## Pd (fcc): locating the pressure that yields a chosen lattice parameter a

For Pd (fcc), the pressure is sought at which the lattice parameter a equals 3.829 Å to within 0.005 Å. The lattice parameter a is calculated with EAM using LAMMPS. Calculations could be carried out only at the following settings: 0, 5, 10, 15 and 20 GPa.

The first run, at 5 GPa, gave 3.859 Å. Given that pressure usually shortens the lattice parameters, a value that is too high indicates on which side the next setting should lie. Accordingly, 10 GPa was chosen and gave 3.831 Å. The target is thus met within the tolerance, and the search concludes.